Search among crystals that contain antimony for a given density of states near the Fermi level

The task is to find, among 11 crystals that contain antimony, one with a density of states near the Fermi level of 0.633 states/eV per atom within 0.010 states/eV per atom. Candidates are calculated one by one with LDA (VWN) in FLEUR MaX-R8.1. Before these calculations, the structures had been relaxed with PBE.

Known values of the mean atomic mass for all candidates:

| candidate | structure | mean atomic mass (u) |
|---|---|---|
| In2SbAs | P-4m2 | 107 |
| GaBSbP | Pmm2 | 58 |
| HgSbSe2 | P3m1 | 120 |
| GdScSb4 | Amm2 | 115 |
| GaSb | P4/mmm | 96 |
| Al2SbAs | P-4m2 | 63 |
| GaBSb2 | R3m | 81 |
| InSb | CsCl type | 118 |
| GaBSbAs | P3m1 | 69 |
| NiSb | NiAs type | 90 |
| La2MoSbSe2 | P-4m2 | 109 |

Earlier results for crystals that contain antimony show that those with a higher mean atomic mass mostly have a higher density of states near the Fermi level. This guides the choice among the candidates.

1. Starting with In2SbAs, the result is 0.433 states/eV per atom.
2. This is too low, so the next candidate has a higher mean atomic mass: HgSbSe2, at 120 u. It gives 0.627 states/eV per atom.

With 0.627 states/eV per atom, HgSbSe2 meets the target of 0.633 states/eV per atom after two runs.